This section describes a search for the pressure that brings the volume per atom of TiAl (P4/mmm) to 15.99 Å³, with a tolerance of 0.08 Å³. All runs use PBE in CP2K. Runs are possible at the following settings only: 0, 3, 6 and 9 GPa.

The search is started at 0 GPa, where 16.24 Å³ is found. So far the result is too high. It is known that pressure lowers the volume per atom. The search is therefore moved to 6 GPa, and 15.47 Å³ is obtained.

A straight line through the last two runs reaches the target at about 1.9 GPa. The nearest available setting, 3 GPa, is used next and gives 15.83 Å³. No setting meets the tolerance. The target of 15.99 Å³ lies between the results for the neighbouring settings 0 GPa and 3 GPa, but neither result is close enough. The closest is 3 GPa, with 15.83 Å³. A straight line between the two results reaches the target at about 1.8 GPa.